The question is which of 11 crystals that contain cadmium has a Young's modulus of 46.98 GPa, within 3.00 GPa. I calculate the Young's modulus with PET-OMat-S in UPET 0.3.1, one candidate at a time. The table below lists the volume per atom of each candidate from earlier calculations.

```
candidate	volume per atom (Å³)
CdGeB2C (Pmn2_1)	14.2
Cd2Cu2N (P4/mmm)	16.3
ZnCd3Se3S (R3m)	27.3
Cd2Ge2Bi3P (C2)	32.5
Rb2CdSnI6 (P4/m)	44.7
ZnCd3Te2Se2 (Cm)	31.2
ZrInCdNi2 (Cmmm)	17.4
V2CdC2 (P4mm)	15.1
CdCoIrSi (P4mm)	14.0
Zn3Cd5SeS7 (P3m1)	24.3
AlGa2Cd3As3Se3 (Cm)	26.5
```

Earlier results for crystals that contain cadmium show that those with a larger volume per atom mostly have a lower Young's modulus, and I use that to guide the choice. My first calculation is for CdGeB2C and gives 112.26 GPa. Since the result lies above the target, I pick ZnCd3Se3S, whose volume per atom is larger at 27.3 Å³. It gives 49.00 GPa. It falls within the tolerance, so this crystal is the one, found after two runs.